### The lattice parameter a of MgSn5O6 (Cm) and the pressure needed to reach a given value

The question for MgSn5O6 (Cm) is this: at which pressure does its lattice parameter a come to 10.1321 Å, within 0.0400 Å? Calculations with PBE+D3(BJ) in VASP will tell us. We should keep in mind that runs are possible only at 0, 3, 6 and 9 GPa.

Starting at 9 GPa, we obtain 9.9309 Å. We know that pressure usually shortens the lattice parameters. With the current value too low, this points us toward 3 GPa, and the run there gives 10.3825 Å. The straight line through the two most recent runs crosses the target at about 6.3 GPa. Taking the closest available setting, 6 GPa, we find 10.1219 Å. This meets the target of 10.1321 Å within the tolerance, which brings the search to an end.